Target: a shortest interatomic distance of 3.097 Å for Hf (hcp), within 0.003 Å, reached by adjusting the shear strain ε_xz. Each run is an r2SCAN calculation in the unnamed plane-wave code. Calculations are possible at 0, +0.29, +0.57, +0.86, +1.14, +1.43, +1.71 and +2 % and at no other setting.

A first run at 0 % gives 3.128 Å. An extreme setting was used first and produced a result above the target. Only one side of the range is left to search. +0.29 % gave 3.120 Å. A linear estimate from the last two runs puts the target near +1.12 %. The closest setting available is +1.14 %, which gives 3.098 Å. This result lies within the tolerance, so no further runs are needed. Total: three runs.